This section searches for the thickness of a film with (0001) faces that brings the mean nearest-neighbour distance of SiO2 (P3_221) to 1.606 Å, within 0.001 Å. All runs use PET-OMat-S in UPET 0.3.1. For this question, the available settings are 5.4, 9.1, 12.7 and 16.3 Å, and we cannot compute any values in between.

The search starts at 16.3 Å, where the result is 1.611 Å. I start at one end of the range, and the result is too high. This leaves settings on one side only. With 9.1 Å, the value becomes 1.598 Å. Since the results at 9.1 Å and 16.3 Å bracket the target, we choose 12.7 Å, which lies between them, and obtain 1.606 Å. This lies within the tolerance of the target, so the search ends after three runs.